### Tuning the strain normal to the plane of ZnAlGaS4 (I-4) by varying the biaxial strain in the (001) plane

This search looked for the biaxial strain in the (001) plane that gave ZnAlGaS4 (I-4) a strain normal to the plane of 2.2 %, within 0.2 %. The strain normal to the plane was calculated with r2SCAN, using VASP 6.6.1. Because runs were possible at -2.4, -1.2, +1.2 and +2.4 % only, the search was restricted to this set of settings.

I started at +1.2 %, which gave −1.2 %. At this point the value was too low. From physics, a crystal that is stretched in a plane usually gets thinner across it. Following this, −1.2 % was run next and gave 1.2 %. From a straight line through the two most recent runs, the target lay at about −2.2 %. The next run was made at −2.4 %, the nearest available setting, and gave 2.3 %. Since this lay within the tolerance, no further runs were needed, and three runs had been made in total.